### Which of the crystals that contain zinc has the wanted formation energy

Which of 13 crystals that contain zinc has a formation energy of -2.309 eV/atom, within 0.080 eV/atom? The formation energy is calculated with SevenNet-l3i5 in SevenNet, one candidate at a time.

For all candidates the mean atomic mass is known beforehand. The table below gives it.

```
candidate,structure,mean atomic mass (u)
Zn2Be2TeSe3,Pmm2,64.16
ZnCd3Te2SeS,Pm,96.11
Mg3ZnO4,I4/mmm,25.29
ZnCdO2,R3m,52.45
ZnSnTeSe,P3m1,97.67
TiZn3,Cu3Au type,61.00
Zn4GaInO7,P6_3/mmc,42.93
ZnAg3,P6_3/mmc,97.25
La6ZnInC2,P4/mmm,103.77
Zn2GaIn3O8,Cm,48.07
MgZn4SnO6,Cm,41.71
MgHfZn3O6,R3m,44.99
ZnGa2S4,I-4,47.58
```

Earlier data on crystals that contain zinc show a tendency that helps here. Those with a higher mean atomic mass mostly also have a higher formation energy, and the next candidate is chosen accordingly.

1. The search starts with MgHfZn3O6, which gives -2.157 eV/atom.
2. That is too high, so the next candidate has a lower mean atomic mass: Zn4GaInO7, with 42.93 u. It gives -1.551 eV/atom.
3. The rule of thumb fails for Zn4GaInO7, whose result lies further from the target. Something besides the mean atomic mass plays a part, and the search continues. Since the result lies above the target, we turn to a crystal with a lower mean atomic mass. This is Mg3ZnO4, at 25.29 u, and it gives -2.355 eV/atom.

With this result the search is complete, and this is the crystal that was looked for.